Search for a given lattice parameter a among crystals of space group Cmmm

Among 8 crystals of space group Cmmm, one is sought whose lattice parameter a equals 4.649 Å, to within 0.007 Å. Candidates are calculated one after another with OFR2, using VASP.

For all candidates, the mean atomic mass is available beforehand and appears in the table that follows.

```
candidate  mean atomic mass (u)
Hf2TaN                    138.0
ZrTi2O                     50.7
Hf2TiN                    104.7
ZrTi2C                     49.7
Hf2NbN                    116.0
Bi4TeSO4                  106.0
ZrTi2N                     50.2
ZrHf2N                    115.6
```

Among crystals of space group Cmmm, previous calculations indicate that a higher mean atomic mass generally accompanies a larger lattice parameter a. The search is directed accordingly.

The initial candidate, Hf2TaN, gives a value of 4.705 Å. As the result is too high, Hf2NbN is chosen next, its mean atomic mass of 116.0 u being lower. It produces 4.706 Å. For Hf2NbN, the result moved away from the target in spite of the rule of thumb. Evidently the mean atomic mass is not all that matters, and further candidates are considered. Since the value exceeds the target, the search turns to a crystal with a lower mean atomic mass, namely Bi4TeSO4 (106.0 u). The result is 5.519 Å. The result for Bi4TeSO4 moved away from the target, contrary to the rule of thumb, which shows that the mean atomic mass does not determine the outcome alone. The search continues nonetheless. Since the value exceeds the target, the search turns to a crystal with a lower mean atomic mass, namely ZrTi2N (50.2 u). The result is 4.649 Å. The value lies within the tolerance of the target, and the crystal sought has been identified after four runs.